**Search among crystals of space group I-4 for a given formation energy**

Using PBE in VASP, the formation energy is calculated for candidates from 16 crystals of space group I-4 in turn until one lies within 0.10 eV/atom of -1.42 eV/atom.

The volume per atom of each candidate is known from earlier calculations and is listed below.

```json
[
  {"candidate": "BaSrSnPbO6", "volume per atom (Å³)": 15.036},
  {"candidate": "BPO4", "volume per atom (Å³)": 11.023},
  {"candidate": "SrHfTiPbO6", "volume per atom (Å³)": 13.181},
  {"candidate": "AlGaHg2S4", "volume per atom (Å³)": 25.017},
  {"candidate": "MgTiCu2Te4", "volume per atom (Å³)": 29.342},
  {"candidate": "BaCaWPbO6", "volume per atom (Å³)": 14.859},
  {"candidate": "Sc2CdTe4", "volume per atom (Å³)": 38.077},
  {"candidate": "AlGaAu2S4", "volume per atom (Å³)": 21.515},
  {"candidate": "ZnIn2Te4", "volume per atom (Å³)": 35.197},
  {"candidate": "LiZnAsO4", "volume per atom (Å³)": 13.470},
  {"candidate": "LiMnAsO4", "volume per atom (Å³)": 14.080},
  {"candidate": "Cu2HgSiTe4", "volume per atom (Å³)": 28.989},
  {"candidate": "ZnAg2SiSe4", "volume per atom (Å³)": 24.876},
  {"candidate": "AlGaCdS4", "volume per atom (Å³)": 23.371},
  {"candidate": "Hf2SiGeO8", "volume per atom (Å³)": 10.265},
  {"candidate": "TaOsSb2O8", "volume per atom (Å³)": 12.997}
]
```

Among crystals of space group I-4, a larger volume per atom has mostly gone with a higher formation energy in earlier results. The choice of candidates follows this trend. The search starts with AlGaAu2S4, which gives -0.47 eV/atom. Since the value is above the target, a crystal with a smaller volume per atom is chosen next. This is TaOsSb2O8 (12.997 Å³), which gives -1.43 eV/atom. With this result the target of -1.42 eV/atom is met, and the search stops after two runs.